## Finding the biaxial strain in the (0001) plane that gives NbN (WC type) the right mean nearest-neighbour distance

At what biaxial strain in the (0001) plane does NbN (WC type) arrive at a mean nearest-neighbour distance of 2.2300 Å, give or take 0.0010 Å? The search below answers this with r2SCAN calculations in the unnamed code. Runs are available at -2.4, -1.6, -0.8 and 0 % and at no other settings.

A first calculation at −0.8 % yields 2.2227 Å. It is known that stretching a crystal usually moves its atoms apart. Since the value found so far is too low, the search shifts accordingly to 0 %, where the result is 2.2305 Å. This result is close enough to the target of 2.2300 Å, and the search stops.